# Finding the biaxial strain in the (100) plane that gives Ta2O5 (Pmmn) the wanted minimum direct gap

We look for the biaxial strain in the (100) plane that gives Ta2O5 (Pmmn) a minimum direct gap of 2.91 eV, within 0.01 eV, using PBEsol calculations in VASP. For this exercise, the available settings are limited to -0.5, 0, +0.5 and +1 %.

Starting at 0 %, the result is 2.71 eV. Next, to find out which way to move from a value that is too low, we run at +1 %: 2.92 eV. Since this is within the tolerance, no further runs are needed. In total the search took two runs.